## Searching crystals of space group P3m1 that contain ruthenium for a wanted value of density of states near the Fermi level

The target was a density of states near the Fermi level of 1.173 states/eV per atom, with a tolerance of 0.040 states/eV per atom, and the candidates were 14 crystals of space group P3m1 that contain ruthenium. Each run used PBE in GPAW 26.7.0 and covered a single candidate. All crystal structures had been relaxed beforehand with PBEsol.

The table below listed the candidates with their mean atomic mass, which was known before the search began.

| candidate | mean atomic mass (u) |
|---|---|
| RuWN2 | 78.2 |
| Rh3Ru7 | 101.6 |
| CoNiRuSi6 | 43.0 |
| Co2RhRu | 80.5 |
| CoNiRu | 72.9 |
| NiIr2Ru | 136.1 |
| CoCuRu | 74.5 |
| CoNiRuGe6 | 72.7 |
| NiRh2Ru | 91.4 |
| NiPd2RuSi2 | 71.5 |
| Co2NiRu | 69.4 |
| Al6CoNiRu | 42.3 |
| NiRu2Mo2Si4 | 62.8 |
| CoPtRuSi6 | 58.2 |

The choice was guided by earlier results for crystals of space group P3m1 that contain ruthenium: among them, a higher mean atomic mass mostly came with a higher density of states near the Fermi level.

We began with CoPtRuSi6 and obtained 0.363 states/eV per atom. The last value fell short of the target, so Rh3Ru7, with its higher mean atomic mass of 101.6 u, was calculated next, giving 0.970 states/eV per atom. Since the value was below the target, the search moved to a higher mean atomic mass with NiIr2Ru, at 136.1 u, which gave 1.194 states/eV per atom. The result was within the tolerance of the target, which identified this crystal as the one sought.